Finding the biaxial strain in the (001) plane at which MnFeCoNi (P2/m) reaches a given volume per atom

The task is to determine at which biaxial strain in the (001) plane the volume per atom of MnFeCoNi (P2/m) comes to 11.456 Å³ within 0.020 Å³. Each run is an MEAM calculation in LAMMPS. The setting cannot be varied freely here, because results can be obtained at -2.25, -1.5, -0.75 and 0 % and at no other values.

A first calculation at 0 % yields 11.493 Å³.

At this stage the value is too high. It is known that stretching a crystal usually gives it more volume, and so the setting −1.5 % should bring the value closer to the target. The run gives 11.287 Å³.

Since the target falls between the values at −1.5 % and 0 %, we try −0.75 %, a setting in between, and obtain 11.390 Å³.

Both neighbouring settings, −0.75 % and 0 %, miss the target of 11.456 Å³, one from each side, and neither comes within the tolerance. We therefore take the closer, 0 %, with 11.493 Å³. A linear estimate between the two results suggests that the target would be met at about −0.27 %, a setting not among those available.